Which pressure brings the density of LiGaTe2 (I-42d) to 4.838 g/cm³? We accept results within 0.010 g/cm³. Each run is done with VASP 6.6.1 at the PBEsol level. Runs can be done at 0, 0.5, 1 and 2 GPa and nowhere else. Any answer has to come from one of these settings.

Run 1 is at 0.5 GPa and gives 4.770 g/cm³.

The last result is too low. The relevant physics is that pressure raises the density. 1 GPa lies on the side this suggests. Its result is 4.844 g/cm³.

The result falls within the tolerance. The search is done, with two runs in total.